Among 14 crystals that contain selenium, which has a band gap of 2.86 eV? We accept a deviation of 0.20 eV. The band gap comes from MVS calculations in VASP 6.6.1, one candidate at a time. All crystal structures had been relaxed with r2SCAN before these calculations.

We already have the mean atomic mass for all candidates. The table lists it.

```json
[
  {"candidate": "ZnInAsSe", "structure": "R3m", "mean atomic mass (u)": 83.52},
  {"candidate": "Hg4Te2SeS", "structure": "P3m1", "mean atomic mass (u)": 146.07},
  {"candidate": "Mg2SeS", "structure": "P-4m2", "mean atomic mass (u)": 39.91},
  {"candidate": "Cd3Se2S", "structure": "P3m1", "mean atomic mass (u)": 87.87},
  {"candidate": "ZnTlAsSe", "structure": "R3m", "mean atomic mass (u)": 105.91},
  {"candidate": "Mg2SeS", "structure": "P3m1", "mean atomic mass (u)": 39.91},
  {"candidate": "Zn4Te2SeS", "structure": "P3m1", "mean atomic mass (u)": 78.47},
  {"candidate": "MgCdSe2", "structure": "I-42d", "mean atomic mass (u)": 73.66},
  {"candidate": "ScZnAsSe", "structure": "R3m", "mean atomic mass (u)": 66.06},
  {"candidate": "Mg2SeS", "structure": "I-42d", "mean atomic mass (u)": 39.91},
  {"candidate": "Pt2SeO", "structure": "P4/mmm", "mean atomic mass (u)": 121.28},
  {"candidate": "MgCd3Se4", "structure": "P-43m", "mean atomic mass (u)": 84.68},
  {"candidate": "Mg2SeS", "structure": "R-3m", "mean atomic mass (u)": 39.91},
  {"candidate": "ZnAlAsSe", "structure": "R3m", "mean atomic mass (u)": 61.56}
]
```

Earlier results on crystals that contain selenium show mean atomic mass and band gap moving in opposite directions in most cases. So a higher mean atomic mass points to a smaller band gap.

Mg2SeS (R-3m) is tried first. Its band gap is 3.10 eV. This lies above the target. We move to a higher mean atomic mass and pick ZnAlAsSe (61.56 u). It gives 2.74 eV. This is the crystal we looked for.